**Which biaxial strain in its plane gives La2GeBr2 (single layer) the required mean nearest-neighbour distance**

The task is to find the biaxial strain in its plane at which the mean nearest-neighbour distance of La2GeBr2 (single layer) reaches 3.0555 Å, within 0.0010 Å. PBEsol calculations in Quantum ESPRESSO provide the answer. We can run calculations only at 0, +0.8, +1.6 and +2.4 %.

The first run, at 0 %, gives 3.0477 Å. The current result is too low, and stretching a crystal usually moves its atoms apart. The search therefore tries +0.8 % next and obtains 3.0562 Å. The result lies within the tolerance, which ends the search after two runs. Interpolating the results gives about +0.734 % for exactly 3.0555 Å.